**Search over isotropic strain for a target band gap of GaCuSe2 (chalcopyrite)**

Goal: the isotropic strain at which the band gap of GaCuSe2 (chalcopyrite) reaches 0.11 eV, within 0.02 eV. Calculations use PBEsol in the unnamed code. Calculations can be done for -3, -2.25, -1.5, -0.75 and 0 % and for no other settings.

Run 1, at −2.25 %: 0.42 eV. Above target. With one point the trend is unknown, so −0.75 % is tried next. Result: 0.22 eV. A straight line through the last two runs reaches the target at about +0.08 %. The nearest available setting is 0 %. It gives 0.12 eV. This is close enough. The search is complete after three runs.

The table below gives every run described above, in order.

```
strain (%)  band gap (eV)
−2.25                0.42
−0.75                0.22
0                    0.12
```